Screening cadmium-doped crystals for a desired change in volume per atom

Which of 12 cadmium-doped crystals has a change in volume per atom of 2.69 %, within 0.09 %? The change in volume per atom is calculated with MACE-MPA-0 in MACE, one candidate at a time.

The distance to the site's neighbours of every candidate is known from previous calculations and is tabulated as follows.

| candidate | crystal structure | defect | mean distance to neighbours (Å) |
|---|---|---|---|
| GaInN2 | P3m1 | Cd-doped, cell of 36 atoms | 2.285 |
| Al3GaO6 | R-3 | Cd-doped, cell of 40 atoms | 2.198 |
| Li2WSnO6 | R3 | Cd-doped, cell of 40 atoms | 2.169 |
| Li2ZnSnSe4 | I-4 | Cd-doped, cell of 32 atoms | 2.666 |
| ZrO2 | P4_2/nmc | Cd-doped, cell of 48 atoms | 2.262 |
| GaCuHg2Se4 | I-42m | Cd-doped, cell of 32 atoms | 2.683 |
| Hf4Al3 | P6/mmm | Cd-doped, cell of 28 atoms | 2.976 |
| WSi2 | I4/mmm | Cd-doped, cell of 48 atoms | 2.719 |
| GaInP2 | P-4m2 | Cd-doped, cell of 32 atoms | 2.585 |
| AlGa2In3N6 | Cm | Cd-doped, cell of 36 atoms | 2.209 |
| AlIr | CsCl type | Cd-doped, cell of 32 atoms | 2.703 |
| Si | diamond | Cd-doped, cell of 54 atoms | 2.520 |

Earlier results for cadmium-doped crystals show that those with a larger distance to the site's neighbours mostly have a smaller change in volume per atom. This guides the choice of candidates. For the first candidate, Cd-doped Hf4Al3, the change in volume per atom is found to be 1.04 %. The result falls short of the target, so the search turns to a smaller distance to the site's neighbours. With Cd-doped Si, whose distance to the site's neighbours is 2.520 Å, the value is 1.17 %. This is too low, so a crystal with a smaller distance to the site's neighbours is taken next: Cd-doped Li2WSnO6, whose distance to the site's neighbours is 2.169 Å. It gives 3.05 %. A straight line through the last two results puts the target at a distance to the site's neighbours of about 2.236 Å. Of the candidates left, Cd-doped ZrO2 comes nearest (2.262 Å), and it gives 2.20 %. A linear estimate places the target at a distance to the site's neighbours of about 2.208 Å. Among the remaining candidates, Cd-doped AlGa2In3N6 is nearest with 2.209 Å, and its result is 0.55 %. Against the rule of thumb, Cd-doped AlGa2In3N6 lies further from the target. Other factors besides the distance to the site's neighbours evidently play a part, and the search goes on. As the value is below the target, Cd-doped Al3GaO6 is tried next, having a smaller distance to the site's neighbours (2.198 Å). It yields 2.67 %. This crystal fulfils the requirement. No further candidates are examined.